We want the minimum direct gap of MgSiO3 (Pbcn) to come to 4.78 eV, give or take 0.02 eV, by changing the biaxial strain in the (001) plane. Each run is a calculation with LDA in VASP 6.6.1. Only the following settings are available for runs: -2.4, -1.2, 0, +1.2 and +2.4 %.

The first run, at -1.2 %, gives 4.88 eV. Too high, but a single point says nothing about the slope. We therefore run at +1.2 %, which gives 4.66 eV. The linear estimate from the last two runs is about -0.1 %. The nearest setting we can use is 0 %, and it yields 4.77 eV. This result is close enough to the target of 4.78 eV, and we stop here after three runs.